Screening crystals that contain scandium for their effective electron mass

The task here is to find, among 11 crystals that contain scandium, a crystal whose effective electron mass is 0.661 mₑ within 0.030 mₑ. Each candidate is calculated in turn with PBE in Quantum ESPRESSO. As a starting point, earlier calculations supply the band gap of each candidate, summarised below.

| candidate | structure | band gap (eV) |
|---|---|---|
| YScAlN3 | I4mm | 0.45 |
| YScGaN3 | I4mm | 0.59 |
| SrSc2HfO6 | P4/mmm | 1.72 |
| Sc3AlInN5 | Cm | 1.29 |
| LaYSc2O6 | P-3m1 | 3.26 |
| YSc2AlN4 | I-4m2 | 0.47 |
| Sc2SeO2 | I4/mmm | 1.16 |
| Lu2ScAlO6 | R3 | 4.77 |
| Sc5InN6 | R32 | 1.19 |
| Sc2Al2GaN5 | C2/m | 1.08 |
| ScSbO4 | Cmmm | 1.44 |

Among crystals that contain scandium, a larger band gap mostly goes with a larger effective electron mass, as earlier results show. This tells us which candidates to try first.

We begin with Sc5InN6, whose effective electron mass comes out at 0.565 mₑ. Since the value is too low, we choose Sc3AlInN5, which has a larger band gap of 1.29 eV. The calculation yields 0.605 mₑ. This is too low, so the next candidate should have a larger band gap. We take SrSc2HfO6, with a band gap of 1.72 eV, and obtain 0.641 mₑ. Since the result falls within the tolerance, the search ends with this crystal.